Task: find which of 10 crystals of space group R3m has a minimum direct gap of 3.7 eV, within 0.1 eV. Minimum direct gap is calculated one candidate at a time with PBEsol in VASP. Mean atomic mass is already known for each candidate:

```
candidate    mean atomic mass (u)
Al8Sb4AsP3                   54.4
Zn5Te2SeS2                   72.5
Al4SbAs3                     56.8
NaAsTeSe                     76.1
TiGe2SnO6                    40.8
ZnBe2Cd2Te5                  94.6
B5Sb2P3                      39.0
LiSbSeO                      55.9
AlB4N5                       14.0
Zn3Cd2Se4S                   76.9
```

Earlier results for crystals of space group R3m mostly pair a higher mean atomic mass with a smaller minimum direct gap. The next candidate is chosen on that basis.

NaAsTeSe is calculated first and gives 1.2 eV. AlB4N5 follows, chosen for its lower mean atomic mass of 14.0 u. Result: 3.7 eV. The result lies within the tolerance, so the search stops at this crystal.